Search over strain along [100] under uniaxial stress for a target density of B3PN2 (I-4m2)

Calculations with PET-OMat-S in UPET 0.3.1 were used to find the strain along [100] under uniaxial stress giving B3PN2 (I-4m2) a density of 3.23 g/cm³, within 0.01 g/cm³. Runs were possible only at the following settings: 0, +1.5, +3 and +4.5 %.

The search began at 0 %, which gave 3.29 g/cm³. The result up to this point was too high, and stretching a crystal usually lowers its density. The search therefore went on with +1.5 %, which gave 3.26 g/cm³. A straight line through the last two runs reached the target at about +3.0 %. The nearest setting available, +3 %, gave 3.23 g/cm³. With this the target was reached within the tolerance. The search took three runs in total.

All runs described above are listed below in the order in which they were made.

| strain (%) | density (g/cm³) |
|---|---|
| 0 | 3.29 |
| 1.5 | 3.26 |
| 3 | 3.23 |